Search over biaxial strain in the (100) plane for Fe3C (Pnma). Target in-plane stress: 5.3 GPa ± 0.5 GPa. Method MACE-MPA-0, program MACE. Runs are possible only at -1.5, -0.75, +0.75 and +1.5 %.

First run at +0.75 % gives 2.7 GPa. As more stretching needs more tensile stress, a value that is too low calls for a step toward +1.5 %. That run gives 5.6 GPa. Close enough to the target of 5.3 GPa. Search finished.